## Finding the pressure at which KInPd (half-Heusler) has a desired lattice parameter a

Using Quantum ESPRESSO 7.5 with PBE, we searched for the pressure that brought the lattice parameter a of KInPd (half-Heusler) to 6.7589 Å, within a tolerance of 0.0100 Å. Only the settings 0, 1.5, 3 and 4.5 GPa were available for the calculations.

At 0 GPa, the initial run resulted in 7.0314 Å. Because pressure usually shortens the lattice parameters and the last result was too high, the search proceeded to 1.5 GPa. This run gave 6.9240 Å. A linear estimate from the last two runs placed the target near 3.8 GPa. The run at 4.5 GPa, the closest available setting, yielded 6.7627 Å. With this value within the tolerance, the search ended.